Finding a crystal with a chosen refractive index among crystals of space group Fm-3m

Among 10 crystals of space group Fm-3m, we are looking for one whose refractive index is 1.753, to within 0.030. Each candidate is calculated in turn with PBE in Quantum ESPRESSO. Earlier calculations give us a starting point: the minimum direct gap of each candidate, shown in the table below.

```
candidate,minimum direct gap (eV)
Ba2YBiO6,1.956
Rb2TeCl6,2.818
RbKCd2F6,3.057
Cs2YAgCl6,4.148
Sr2AlSbO6,1.845
Cs2AgSbCl6,2.358
Rb2TeF6,4.181
Rb2TeI6,1.641
Cs2NaInCl6,2.965
Rb2TeBr6,2.260
```

Earlier results for crystals of space group Fm-3m show that those with a larger minimum direct gap mostly have a lower refractive index. We use this to guide the choice among the candidates.

1. We begin with RbKCd2F6, which gives 1.535.
2. Too low. The next candidate should have a smaller minimum direct gap, so we pick Cs2AgSbCl6, with 2.358 eV, and get 2.079.
3. Drawing a straight line through the last two results, we expect the target near a minimum direct gap of 2.777 eV. The closest remaining candidate is Rb2TeCl6, at 2.818 eV, which gives 1.759.

With that, this crystal meets the target of 1.753, and no further candidates need checking.